This section asks what share of Si replaced by Pb brings the volume per atom of Si3Ge3SnC (Amm2) to 27.033 Å³. A tolerance of 0.400 Å³ applies, and the calculations use PBEsol in the unnamed plane-wave code. Calculations are available only at 0, 33.3, 66.7 and 100 %.

Starting at 33.3 %, the calculation returns 22.026 Å³. The target lies above this value. A second run at 0 % is needed to see which way the value moves. It returns 19.683 Å³. The value went in the wrong direction. The next run, at 100 %, lies on the other side and gives 27.145 Å³. This lies within the tolerance of the target, and the search ends. Interpolation between the calculated points gives about 98.5 % for a value of exactly 27.033 Å³.

Table 1 gathers the runs described in this section. Each row corresponds to one run, in the order performed.

| share replaced (%) | volume per atom (Å³) |
|---|---|
| 33.3 | 22.026 |
| 0 | 19.683 |
| 100 | 27.145 |